Na2SO4 (Fddd): vary thickness of a film with (001) faces until the electron affinity is 2.04 eV (tolerance 0.01 eV). Calculated with HSE06@PBE using GPAW 26.7.0. Relaxation was done separately, with PBE. Runs are available only at 6.2, 9.4, 12.5 and 15.6 Å.

Start at 12.5 Å. Result: 1.91 eV.
Below target, direction unknown from one point. Second run at 9.4 Å gives 1.92 eV.
Right direction, not far enough. Next at 6.2 Å: 2.05 eV.
This is within the tolerance around the target of 2.04 eV, so the search ends here after three runs.